Which of 13 crystals that contain titanium has a formation energy of −2.95 eV/atom, to within 0.10 eV/atom? To answer this, the formation energy is calculated candidate by candidate with PBEsol, using VASP.

The following table lists the mean nearest-neighbour distance of each candidate, as known from earlier calculations.

| candidate | structure | mean nearest-neighbour distance (Å) |
|---|---|---|
| HfTiC2 | P4/nmm | 2.160 |
| Ti2Co3Si4 | P-3m1 | 2.320 |
| Ti2Zn | P6_3/mmc | 2.617 |
| TiSiO4 | P6_3 | 1.655 |
| TiTaNb2Re4 | P2/m | 2.694 |
| Ti3GeN4O2 | P1 | 1.817 |
| TiGeO4 | R-3m | 1.749 |
| HfTi3O8 | P2 | 1.893 |
| TiAl2Ru | F-43m | 2.639 |
| TiAlIrW | F-43m | 2.664 |
| SrTi2GeO6 | P4/mmm | 2.087 |
| TiNbSi2 | Heusler | 2.687 |
| ThTi2O6 | C2/c | 1.954 |

For crystals that contain titanium, earlier results indicate that a larger mean nearest-neighbour distance mostly comes with a higher formation energy, so the next candidate is picked accordingly.

As the first candidate we take TiTaNb2Re4. Its formation energy comes out at −0.23 eV/atom. Because the last result is too high, we move to Ti3GeN4O2, whose mean nearest-neighbour distance of 1.817 Å is smaller. The calculation yields −1.57 eV/atom. To bring the value down toward the target, a crystal with a smaller mean nearest-neighbour distance is chosen next: TiSiO4, at 1.655 Å, which gives −2.96 eV/atom. This lies within the tolerance around the target of −2.95 eV/atom, so this crystal is the one sought, found after three runs.